Goal: find which of 12 crystals that contain indium has a formation energy of −1.000 eV/atom, within 0.040 eV/atom. We calculate the formation energy one candidate at a time with PBE in Quantum ESPRESSO.

Earlier calculations supply the mean nearest-neighbour distance of the candidates. They appear in the following table.

| candidate | mean nearest-neighbour distance (Å) |
|---|---|
| Mg2In3Ag3 (P-6m2) | 3.00 |
| TiInF4 (P-43m) | 2.00 |
| In4Sb2AsP (P-42m) | 2.70 |
| Y3In2N5 (Immm) | 2.38 |
| ZrMnInAu (P4mm) | 2.89 |
| NaLiIn2O2 (P4/mmm) | 2.26 |
| Al2InBN4 (P3m1) | 1.81 |
| GaInS3 (R-3) | 2.47 |
| AlIn3As4 (R3m) | 2.60 |
| GaIn5As3P3 (P31m) | 2.54 |
| In4Ag (Ccce) | 2.90 |
| In2AsP (P-4m2) | 2.61 |

For crystals that contain indium, earlier results link a larger mean nearest-neighbour distance to a higher formation energy in most cases. That guides which candidate comes next.

Starting candidate In4Ag. Result: 0.004 eV/atom. The result lies above the target. Next is Y3In2N5, whose mean nearest-neighbour distance is smaller (2.38 Å), and it yields −0.921 eV/atom. The linear estimate from the last two results points to a mean nearest-neighbour distance near 2.34 Å. The closest remaining candidate is NaLiIn2O2, at 2.26 Å. Result: −0.972 eV/atom. This crystal fits −1.000 eV/atom, so the search closes after three runs.